We look for the share of Ga replaced by In at which Ga4Sb3P (Amm2) has a maximum zone-centre vibration frequency of 294.2 cm⁻¹, within 3.0 cm⁻¹. All runs use MACE-MPA-0 in MACE. Calculations can be run at 25, 50, 75 and 100 % and at no other settings.

Starting at 50 % gives 288.2 cm⁻¹. The value is too low. With one run the direction is unknown, so we try 100 %, which gives 270.8 cm⁻¹.

By a straight line through the last two points, the target lies near 33 %. At 25 %, the closest available, the result is 303.8 cm⁻¹. Outcome: no suitable setting. The results for the neighbours 25 % and 50 % enclose 294.2 cm⁻¹, both outside the tolerance. 50 % is closest, giving 288.2 cm⁻¹. The line through both results meets the target at roughly 40 %.